Which of 13 films that contain chlorine has an ionisation energy of 7.690 eV, within 0.060 eV? The ionisation energy is calculated with PBE0@PBE in GPAW, one candidate at a time. Before these calculations, the structures were relaxed with a different method, r2SCAN. Before the search, we gather the band gap of each candidate from earlier calculations into a table.

| candidate | crystal structure | film | band gap (eV) |
|---|---|---|---|
| NaCl(001) | rock salt | 14.0 Å | 7.16 |
| Cs2TeCl6(111) | Fm-3m | 18.1 Å | 4.20 |
| AgCl(001) | rock salt | 11.1 Å | 3.36 |
| KClO3(010) | P2_1/m | 11.2 Å | 7.62 |
| BaCl2(001) | Pnma | 18.7 Å | 7.12 |
| Ba2TlPCl2(11-20) | P-6m2 | 6.7 Å | 1.50 |
| RbK2Cl3(010) | Immm | 12.7 Å | 6.87 |
| KCl(110) | CsCl type | 7.9 Å | 6.16 |
| Li3ICl2(110) | I4/mmm | 5.5 Å | 6.80 |
| CsClO4(001) | F-43m | 8.1 Å | 8.09 |
| Na3BrCl2(110) | I4/mmm | 5.7 Å | 6.74 |
| BaClF(100) | P4/nmm | 8.7 Å | 7.02 |
| Rb2SnCl6(111) | Fm-3m | 11.7 Å | 4.85 |

Earlier calculations on films that contain chlorine show that the ionisation energy mostly increases with the band gap. This rule, which we apply only to films that contain chlorine, guides the choice.

We start with KClO3(010). The calculation gives 8.187 eV.

Too high. We therefore choose RbK2Cl3(010), whose band gap is smaller (6.87 eV), and find 7.539 eV.

Drawing a straight line through the last two points, we expect the target near a band gap of 7.04 eV. The closest remaining candidate is BaClF(100), at 7.02 eV, which yields 7.710 eV.

That matches the target of 7.690 eV, and the search is complete.